**Tuning the maximum zone-centre phonon frequency without LO shift of Si5Ge6Sn (C2) through the biaxial strain in the (010) plane**

Our aim is a maximum zone-centre phonon frequency without LO shift of 404 cm⁻¹ for Si5Ge6Sn (C2), within 1 cm⁻¹, by choosing the biaxial strain in the (010) plane. We find the right setting through PET-MAD-S 1.6 calculations done with UPET. For this question, results are available only for -2, -1, 0, +1 and +2 %.

At 0 %, the first calculation yields 401 cm⁻¹. Since the result is too low and one run does not show which way to move, a second run follows at +2 %. It yields 392 cm⁻¹. Fitting a straight line to the last two points, we expect the target at roughly −0.7 %. The closest available choice, −1 %, yields 406 cm⁻¹. No available setting meets the target of 404 cm⁻¹. It lies between the results for the neighbouring settings −1 % and 0 %, yet both miss it by more than the tolerance. The best we can offer is −1 %, which gives 406 cm⁻¹, and a linear interpolation puts the target at roughly −0.6 %.